At which biaxial strain in the (001) plane does the mean nearest-neighbour distance of NiCu4Ag2Pt (P4/mmm) hit 2.596 Å, within 0.002 Å? We find out by running EAM calculations in LAMMPS 22 Jul 2025. The settings available for runs are -2.4, -1.2, 0, +1.2 and +2.4 %, and only those.

Starting point: 0 %, which gives 2.604 Å.

So far the result is too high. We know that stretching a crystal usually moves its atoms apart, so that points to -1.2 % as the next setting. It gives 2.596 Å.

That result is within the tolerance, which wraps up the search after two runs.